The goal is a Fermi velocity of 3.90 ×10⁵ m/s, within 0.01 ×10⁵ m/s, for MoSiC2 (P-4m2), and the setting we vary is the biaxial strain in the (001) plane. All runs use PBE in GPAW 26.7.0. The calculations can only be carried out at 0, +1, +2 and +3 %, so the answer has to come from among these settings.

A first run at 0 % comes out at 3.80 ×10⁵ m/s.

Since the extreme setting we began with gave a value that was too low, the search could only proceed in one direction. Running +1 % next gave 3.84 ×10⁵ m/s.

The value changed the right way but fell short, so we push on to +2 %, which yields 3.88 ×10⁵ m/s.

The change was in the right direction but not large enough, so the next run at +3 % goes further and gives 3.90 ×10⁵ m/s.

The result is within the tolerance, which completes the search after four runs.